The transverse strain of WP2 (C2/m) as a function of strain along [001] under uniaxial stress, with a search for a target value

For WP2 (C2/m), I want the strain along [001] under uniaxial stress that puts the transverse strain at -0.70 %, within 0.07 %. The runs use LDA in SIESTA. I could only run the calculations at -2.4, -1.2, +1.2 and +2.4 %.

The run at -2.4 % comes first and gives 0.82 %.

So far the result is too high, and a crystal that is stretched in one direction usually shrinks across it. I therefore tried +1.2 % next and got -0.35 %.

A linear estimate gives about +2.3 %. The nearest setting to that is +2.4 %, where the result is -0.67 %.

This meets the target: at +2.4 % the value is -0.67 %, after three runs.